The task: find the share of In replaced by Ga at which InS (single layer) has a lattice parameter a of 3.8300 Å, to within 0.0200 Å. We compute with MACE-MPA-0+D3(BJ) in MACE. Only 0, 25, 50, 75 and 100 % are available as settings for the runs.

A first run at 100 % returns 3.6132 Å.

We start at the end of the available settings, and the value comes out too low. The remaining settings all lie on one side, so we take 50 % next and find 3.7647 Å.

The linear estimate from the last two runs points to about 28 %. We run at 25 %, the closest available setting, and obtain 3.8435 Å.

With this run the target 3.8300 Å is met within the tolerance. The search is complete after three runs.